The question is which strain along [0001] under uniaxial stress brings the minimum optical phonon frequency of Si2GeC (P3m1) to 89 cm⁻¹, within 1 cm⁻¹. Calculations with PBEsol in GPAW 26.7.0 answer it. Runs are possible only at -3.6, -2.4, -1.2 and 0 %.

The search starts at 0 %. The result is 100 cm⁻¹.
The first setting lay at the edge of the range. The resulting value was too high. The search could only continue in one direction. It continued with -1.2 %. The value there is 96 cm⁻¹.
A straight line through the last two runs reaches the target near -3.3 %. The nearest available setting is -3.6 %. It gives 80 cm⁻¹.
The linear estimate from the last two runs is about -2.2 %. The closest setting on offer is -2.4 %. The result is 89 cm⁻¹.
This matches the target within the tolerance. The search ends here.